**Finding a crystal with a chosen work function among films that contain lead**

The aim is to find which of 11 films that contain lead has a work function of 3.98 eV, to within 0.04 eV. The work function is calculated with PBE in VASP, one candidate at a time. Previous calculations give the mean nearest-neighbour distance for each of the candidates. These values are set out in the table that follows.

```
candidate          crystal structure                    film  mean nearest-neighbour distance (Å)
SiPb(10-10)                 wurtzite                  11.5 Å                                 2.69
Si6SnPb(11-20)                   R3m                  12.3 Å                                 2.45
AuSn2Pb2(100)                   Aea2                  13.9 Å                                 2.88
GaIr2Pb(11-20)                 P-6m2                   3.9 Å                                 2.53
Pb2SeS(11-20)                   R-3m                   6.5 Å                                 2.94
Sr2Ag2PbAs(11-20)              P-6m2                   7.1 Å                                 2.86
LiPb(110)                  CsCl type                   5.0 Å                                 3.04
MgPb(110)                     P4/mmm                  15.7 Å                                 3.20
Si4GePb(11-20)                  P3m1                   6.1 Å                                 2.41
Mg2Al3Pb(11-20)                    –  9 Å, Pb at the surface                                 2.86
LaPb2Bi(111)                       –  9 Å, Pb at the surface                                 3.37
```

The choice is guided by earlier results for films that contain lead: within that group, those with a larger mean nearest-neighbour distance mostly show a smaller work function.

The first calculation, for Si6SnPb(11-20), yields 4.77 eV. Since the result exceeds the target, LiPb(110) is chosen next for its larger mean nearest-neighbour distance of 3.04 Å. Its value is 3.45 eV. The value is too low. A crystal with a smaller mean nearest-neighbour distance is taken next, SiPb(10-10) (2.69 Å), and gives 4.46 eV. The value is too high. A crystal with a larger mean nearest-neighbour distance is taken next, Pb2SeS(11-20) (2.94 Å), and gives 4.33 eV. Summary of the unsuccessful search: according to the rule used and the results to date, the required mean nearest-neighbour distance lies between 2.94 Å and 3.04 Å. No candidate left untried falls in that range. Closest value: 4.33 eV, obtained for Pb2SeS(11-20).